## Choosing the biaxial strain in the (001) plane at which ZrTiV2Co4Si4 (Pm) attains a required volume per atom

We want the biaxial strain in the (001) plane at which ZrTiV2Co4Si4 (Pm) has a volume per atom of 13.043 Å³, within 0.030 Å³. To find it, runs are made with r2SCAN in the unnamed plane-wave code. Calculations can be run only at the following settings: -2, -1, 0, +1 and +2 %.

At 0 %, the starting point, the result is 12.737 Å³. As things stand the result is too low. We know that stretching a crystal usually gives it more volume, and this points towards +2 %. That setting gives 13.055 Å³. That is close enough to the target to count, and the search ends here. An interpolation between the runs puts the point of exactly 13.043 Å³ at roughly +1.92 %.